Among 12 crystals of space group R-3m, we look for one with a Fermi velocity of 4.4 ×10⁵ m/s, to within 0.3 ×10⁵ m/s. Candidates are calculated one after another with PBE in GPAW 26.7.0. All calculations start from structures that had been relaxed with PBEsol.

For all candidates, the mean atomic mass is known in advance:

```
candidate,mean atomic mass (u)
HfTaSi2,103.9
NiGe,65.7
InAg2,110.2
NaVS2,34.5
In2CS,68.4
FeNi,57.3
FePd,81.1
FePt,125.5
Ti2CO,30.9
SnPb,163.0
ZrWN2,75.8
NiSnTe2,108.2
```

Earlier results for crystals of space group R-3m show that those with a higher mean atomic mass mostly have a higher Fermi velocity. This guides the choice of the next candidate. The first candidate is FeNi, with a Fermi velocity of 3.5 ×10⁵ m/s. Too low, so we move to a higher mean atomic mass. For In2CS, with 68.4 u, the result is 5.9 ×10⁵ m/s. A straight line through the last two results puts the target at a mean atomic mass of about 61.5 u. Of the remaining candidates, NiGe comes nearest, at 65.7 u, and gives 4.3 ×10⁵ m/s. The match is within the tolerance, so the search over crystals is complete.